# Finding the biaxial strain in the (001) plane that sets the band gap of BAs (zinc blende)

We ask at which biaxial strain in the (001) plane the band gap of BAs (zinc blende) reaches 1.6 eV, within 0.1 eV. HSE06+D3(BJ) calculations in VASP answer this. The crystal structures were relaxed with PBEsol beforehand. Calculations are available only at 0, +1, +2 and +3 %.

At 0 %, the result is 1.9 eV. The search began at an end of the available settings. That result exceeds the target. The next candidate is +2 %, on the only side left. It yields 1.4 eV. A straight line through the last two runs reaches the target at about +1.2 %. The nearest available setting is +1 %. It gives 1.6 eV. The tolerance is met, and the search ends here.

The following table gives every run in sequence.

| strain (%) | band gap (eV) |
|---|---|
| 0 | 1.9 |
| 2 | 1.4 |
| 1 | 1.6 |